I ran PBE in VASP 6.6.1 to find the biaxial strain in the (0001) plane at which Mg (hcp) reaches a c-axis Drude plasma energy of 7.880 eV. The tolerance was 0.050 eV. At the moment the only settings I can compute are -3, -1.5, 0, +1.5 and +3 %.

I started at 0 %. That gives 8.164 eV.

This is too high. I needed a second point to see the direction. At +1.5 % I get 7.901 eV.

This is close enough to 7.880 eV. The search ends after two runs.